## Search among crystals that contain germanium for a target Debye temperature

Among 10 crystals that contain germanium, a crystal with a Debye temperature of 385.2 K (tolerance 8.0 K) is sought. Each candidate is calculated separately with MACE-MPA-0 in MACE 0.3.16.

For each candidate, the mean nearest-neighbour distance from earlier calculations is as follows.

| candidate | mean nearest-neighbour distance (Å) |
|---|---|
| Si2Ge2SnPb (Cm) | 2.49 |
| Hf5GeN8 (Pm) | 2.01 |
| Ti3Ni3Si2Ge (P-62m) | 2.43 |
| HfCo6Si2Ge4 (P-6m2) | 2.40 |
| Ni3RuSiGe3 (Pm) | 2.37 |
| Hf3GeO8 (P2/m) | 2.01 |
| Zn3CdSi2Ge2O12 (P1) | 1.88 |
| Co2Ni2Si3Ge (Pm) | 2.29 |
| Mg6ZnGeSe8 (C2/m) | 2.74 |
| Mn2Co2SiGe (P-6m2) | 2.38 |

Selection rule, valid for crystals that contain germanium: a larger mean nearest-neighbour distance mostly indicates a lower Debye temperature, according to earlier results.

The search begins with Hf3GeO8, which gives 494.7 K. To lower the result, Ni3RuSiGe3 is chosen, whose mean nearest-neighbour distance is larger (2.37 Å). Its value is 387.3 K. This crystal is the one sought, and the search ends.